The goal is a mean nearest-neighbour distance of 2.0903 Å, within 0.0080 Å, found among 12 crystals that contain oxygen. The mean nearest-neighbour distance of each candidate is calculated in turn with PBEsol in VASP 6.6.1. The mean atomic mass of each candidate is known in advance and listed here.

| candidate | mean atomic mass (u) |
|---|---|
| LaSc3Bi2O9 (Cm) | 55.7 |
| BaCaZrSnO6 (F-43m) | 48.3 |
| NaMo2O4 (I4_1/amd) | 39.8 |
| LiLa4GaO8 (C2/m) | 54.3 |
| MnSnO3 (R3c) | 44.3 |
| ZrSiO4 (Pmn2_1) | 30.6 |
| RbNbO3 (Amm2) | 45.3 |
| Mg2TaO3 (P-3m1) | 46.3 |
| Mg2ZrHfO6 (Fm-3m) | 41.4 |
| Na5Li3HfO6 (R3) | 27.4 |
| ScTaO4 (P2_1) | 48.3 |
| ScZn2InO5 (P6_3/mmc) | 41.2 |

For crystals that contain oxygen, the mean atomic mass and the mean nearest-neighbour distance have mostly risen together in earlier results. So we pick candidates with that in mind.

1. The first candidate is LaSc3Bi2O9. Its mean nearest-neighbour distance comes out at 2.1454 Å.
2. That is above the target. A crystal with a lower mean atomic mass should help, so BaCaZrSnO6 (48.3 u) is next, giving 2.2231 Å.
3. The rule of thumb fails for BaCaZrSnO6, whose result moved away from the target. The mean atomic mass is clearly not the whole story. Since the result is too high, we turn to NaMo2O4, which has a lower mean atomic mass (39.8 u). It gives 2.0852 Å.

This crystal meets the target, and we stop.